The aim is to find, among 11 films that contain zirconium, one with a density of states near the Fermi level of 0.610 states/eV per atom, within 0.010 states/eV per atom. Candidates are calculated one after the other with PBEsol in Quantum ESPRESSO. From earlier calculations, the mean nearest-neighbour distance is known for each candidate. The values are:

```
candidate        crystal structure                     film  mean nearest-neighbour distance (Å)
ZrNbP(001)                    Pnma                    4.1 Å                                 2.54
ZrHfN2(11-20)                P-6m2                    9.4 Å                                 2.17
ZrNbCN(11-20)                 P3m1                    7.8 Å                                 2.13
Zr2TaC3(10-10)               P-3m1                    8.4 Å                                 2.16
ZrTiSi2(100)                Pmn2_1                    7.4 Å                                 2.49
ZrWN2(11-20)                 P-6m2                    3.6 Å                                 2.04
Zr5CN4(100)                   C2/m                    9.3 Å                                 2.17
Zr4AsN3(10-10)                   –  11 Å, As at the surface                                 2.34
ZrTi2N3(10-10)               P-3m1                   10.6 Å                                 2.04
ZrHfSi2(010)                Pmc2_1                   10.5 Å                                 2.55
ZrHf2Ti2N5(110)             I4/mmm                    8.8 Å                                 2.10
```

For films that contain zirconium, earlier results link a larger mean nearest-neighbour distance to a higher density of states near the Fermi level in most cases. Candidates are chosen with this in mind. The search starts with ZrHfSi2(010), which gives 0.649 states/eV per atom. Since the value is above the target, the search moves to a smaller mean nearest-neighbour distance. ZrTiSi2(100), at 2.49 Å, yields 0.604 states/eV per atom. The search ends with this crystal.